At which pressure does the lattice parameter c of W2TeSe3 (P3m1) reach 12.9992 Å, within 0.0400 Å? I ran rev-vdW-DF2 calculations in VASP to find out. Calculations were possible at 0, 2, 4 and 8 GPa, and at no other settings.

Starting point 0 GPa, result 13.3468 Å.

The value so far is too high. Since pressure usually shortens the lattice parameters, the next run goes to 4 GPa, which gives 12.7864 Å.

The last two runs, joined by a straight line, hit the target at roughly 2.5 GPa. 2 GPa is the nearest setting I can use, and it gives 13.0004 Å.

Close enough to the target of 12.9992 Å. Done after three runs.